Our target is a minimum direct gap of 4.52 eV, with a tolerance of 0.20 eV. The candidates are 12 films with (100) faces that contain oxygen. We compute their minimum direct gaps one by one with PBEsol in VASP.

The table lists the mean nearest-neighbour distance of each candidate. These values come from earlier calculations.

| candidate | crystal structure | film | mean nearest-neighbour distance (Å) |
|---|---|---|---|
| Ca4SbPO(100) | I4mm | 9.1 Å | 2.5268 |
| MgTa2O6(100) | P4_2/mnm | 4.7 Å | 1.8833 |
| MgSiO3(100) | C2/m | 18.5 Å | 1.7090 |
| ZrSiO4(100) | I4_1/amd | 9.9 Å | 1.7163 |
| Hf5Se2O8(100) | – | 12 Å, Se at the surface | 2.1079 |
| AlGa3O6(100) | – | 12 Å, Al at the surface | 1.8563 |
| ZnO(100) | P4_2/mnm | 11.1 Å | 1.9052 |
| Zn2GeSn2O8(100) | C2/m | 10.4 Å | 1.9387 |
| MgZnO2(100) | Pmmn | 9.0 Å | 2.0333 |
| Hf2N2O(100) | C2/m | 17.7 Å | 2.0854 |
| SiO2(100) | P2_1 | 4.4 Å | 1.6333 |
| Mg3Zn2HgO6(100) | C2 | 14.7 Å | 1.9642 |

We can use a trend found in earlier results for films with (100) faces that contain oxygen. In these crystals, the minimum direct gap is mostly smaller where the mean nearest-neighbour distance is larger. That guides our choice.

Step 1: calculate SiO2(100). The result is 5.49 eV. Too high. Next comes ZrSiO4(100), with a larger mean nearest-neighbour distance of 1.7163 Å. It yields 4.41 eV. This is within the tolerance. So this crystal is the one we were looking for.